Searching crystals that contain indium for a target minimum direct gap

The question is which of 12 crystals that contain indium has a minimum direct gap of 1.407 eV, to within 0.080 eV. We answer it with r2SCAN+D4 calculations in the unnamed code, one candidate at a time.

We collect the mean nearest-neighbour distance of the candidates, taken from earlier calculations, in the following table.

\begin{tabular}{lrr}
\hline
candidate & structure & mean nearest-neighbour distance (Å) \\
\hline
NaInBr4 & P3m1 & 2.868 \\
GaIn3P4 & Pmm2 & 2.454 \\
Al2In3N5 & I-4m2 & 2.029 \\
MgGaInO4 & Imma & 2.015 \\
InAlN2 & R-3m & 2.134 \\
Mg2InAgS4 & I-42m & 2.460 \\
GaInSeS & P-6m2 & 2.495 \\
GaInCdO4 & Imma & 2.050 \\
InGaZnO4 & Imma & 2.014 \\
GaInSeS & P3m1 & 2.493 \\
In2O3 & P-3m1 & 2.152 \\
CuInS2 & P6\_3/mmc & 2.240 \\
\hline
\end{tabular}

The choice follows a trend from earlier results for crystals that contain indium: those with a larger mean nearest-neighbour distance mostly show a smaller minimum direct gap. The first candidate, GaInSeS (P3m1), gives 1.065 eV. The value falls short of the target, and we choose GaIn3P4, whose mean nearest-neighbour distance is smaller at 2.454 Å. It gives 1.240 eV. To bring the value up, we select CuInS2, whose mean nearest-neighbour distance of 2.240 Å is smaller, and obtain 1.304 eV. This is too low, so we turn to a crystal with a smaller mean nearest-neighbour distance: In2O3, with 2.152 Å, gives 1.366 eV. This crystal therefore matches the target of 1.407 eV, and the search stops after four runs.